This search targets a density of 3.62 g/cm³, within 0.01 g/cm³, for Si7GeSn2 (Cm). The variable is the biaxial strain in the (010) plane, and GFN1-xTB calculations in tblite supply each value. We restrict the runs to -2, -1, 0, +1 and +2 %, and no intermediate settings are computed.

The search starts at 0 %, where the result is 3.53 g/cm³.

The current result is too low, and stretching a crystal usually lowers its density. The next run therefore uses −2 % and yields 3.62 g/cm³.

This is within the tolerance of the target value, so the search ends.